Choosing one of the crystals of space group Pm-3m by its linear thermal expansion coefficient at 300 K

I tried to identify which of 9 crystals of space group Pm-3m has a linear thermal expansion coefficient at 300 K matching 10 ×10⁻⁶/K within 1 ×10⁻⁶/K. For this I ran PET-OMAD-S calculations in UPET 0.3.1, one candidate at a time. The following table shows the bulk modulus of the candidates, as known from earlier calculations.

| candidate | bulk modulus (GPa) |
|---|---|
| NiIr3Si8 | 175 |
| K4HF3 | 26 |
| TiTa3C4 | 290 |
| Sr3CaF8 | 74 |
| Ni3PtSi8 | 150 |
| CaPb3Te4 | 42 |
| K4Br3Cl | 16 |
| Ba3SrTe4 | 32 |
| Ca3SbN | 60 |

For crystals of space group Pm-3m, earlier results suggest that the linear thermal expansion coefficient at 300 K is mostly smaller when the bulk modulus is higher. I used this rule to pick candidates.

1. I began the search with Sr3CaF8 and obtained 19 ×10⁻⁶/K.
2. Because the result was too high, I looked for a higher bulk modulus and chose Ni3PtSi8 at 150 GPa. I got 10 ×10⁻⁶/K.

That meets the target of 10 ×10⁻⁶/K within the tolerance, so this is the crystal I wanted, found after two runs.